Adjustment of biaxial strain in the (110) plane to reach a target volume per atom in K2Te (antifluorite)

The search concerns K2Te (antifluorite) and asks which biaxial strain in the (110) plane brings its volume per atom to 46.342 Å³, within 0.060 Å³. The answer is obtained from PBE calculations in GPAW 26.7.0. Calculations are available only at -1, -0.5, 0, +0.5 and +1 %.

The search begins at +1 %, where the result is 46.606 Å³. The value obtained so far is too high. Since stretching a crystal usually gives it more volume, the next setting is 0 %, which gives 46.050 Å³. A straight line through the last two runs reaches the target at about +0.53 %. The nearest available setting lies at +0.5 %, where the result is 46.328 Å³. This is within the tolerance of the target, and the search ends here.